Among 11 crystals that contain manganese, I searched for a minimum optical phonon frequency of 105 cm⁻¹ within 5 cm⁻¹, running MACE-MPA-0 in MACE 0.3.16 for one candidate at a time. The table lists the bulk modulus for each candidate, from previous calculations.

| candidate | structure | bulk modulus (GPa) |
|---|---|---|
| Mn2AlGa2 | Cmmm | 100.81 |
| ZrMnB2O6 | R-3 | 139.05 |
| K2MnPI | Ima2 | 18.29 |
| MnB2 | P6/mmm | 247.27 |
| MnMoAsP | P3m1 | 158.58 |
| MnCo2Ni5 | Cmmm | 189.21 |
| MnCdGeO4 | Imma | 130.25 |
| MnCoOsSi | F-43m | 218.76 |
| MnCoNiPd | Pmm2 | 162.82 |
| MnCrO4 | Cmmm | 206.08 |
| Mn3Al2Co3N2 | Pmmm | 184.55 |

Previous results for crystals that contain manganese say that a higher bulk modulus mostly means a higher minimum optical phonon frequency, at least within this group. The search relies on that. Starting with MnCo2Ni5, the minimum optical phonon frequency comes out as 115 cm⁻¹. That is above target. Next is Mn3Al2Co3N2, with a lower bulk modulus of 184.55 GPa. Result: 103 cm⁻¹. This crystal meets the target within the tolerance. Total: two runs.